# Finding the thickness of a film with (001) faces that gives BaS (rock salt) the band gap I want

The question is at which thickness of a film with (001) faces the band gap of BaS (rock salt) reaches 2.12 eV, within 0.01 eV, and PBE calculations in ABINIT are used to find it. Keep in mind that the available settings are limited to 9.6, 12.9, 16.1 and 19.3 Å.

Starting at 19.3 Å, the calculation yields 2.07 eV. The first run used the setting at the very end of the range, and its result was too low, so the search continued with the settings on the only side left, beginning with 16.1 Å. It gave 2.09 eV. The direction was right, but the step was too small. Going further, to 12.9 Å, yields 2.12 eV. That falls within the tolerance, so no further runs are needed.